At which pressure does the lattice parameter a of H17C20N2ClO4 (P1) come to 5.280 Å, within 0.030 Å? I answered this with calculations using PET-OMat-S+D3(BJ) in UPET 0.3.1. Only 0, 1.5, 3 and 4.5 GPa can be used as settings.

A first run at 0 GPa results in 5.506 Å.

I found the value to be too high. As pressure usually shortens the lattice parameters, the next setting to try was 3 GPa, and it gave 5.125 Å.

Drawing a straight line through the two most recent results puts the target at roughly 1.8 GPa. The nearest setting I can use is 1.5 GPa. It gives 5.291 Å.

This is within the tolerance of the target, so I stopped the search here.

I summarize every run from this section in the following table, in the order in which it was made.

| pressure (GPa) | a (Å) |
|---|---|
| 0 | 5.506 |
| 3 | 5.125 |
| 1.5 | 5.291 |